In this exercise we ask at which strain along [110] under uniaxial stress the static permittivity of Ba2SnO4 (I4/mmm) reaches 18.29, within 0.07. We answer it with r2SCAN calculations in the unnamed plane-wave code. The available settings are limited to -1, 0, +1 and +2 %.

Run one is at 0 % and yields 17.35.

That is too low. From one run we cannot tell which way to go, so we try +1 % next. It gives 17.78.

Using a linear estimate through the last two points gives about +2.2 %. The nearest setting is +2 %, and there the value is 18.31.

The result falls within the tolerance, so the search is finished after three runs.